For CoNiSi2 (Pmc2_1), runs with PBEsol in SIESTA 5.4.2 were used to locate the biaxial strain in the (001) plane that gives a strain normal to the plane of -0.8 % ± 0.1 %. Calculations are available only at the following settings: -1, -0.5, +0.5 and +1 %.

A first calculation at -0.5 % gives 0.5 %. As a crystal that is stretched in a plane usually gets thinner across it, and the value obtained so far was too high, the search continued with +0.5 %. The result was -0.4 %. A straight line through the last two runs reaches the target at about +0.94 %. The nearest available setting is +1 %, which gives -0.8 %. The result is close enough to -0.8 %, so no further runs are needed. The search took three runs.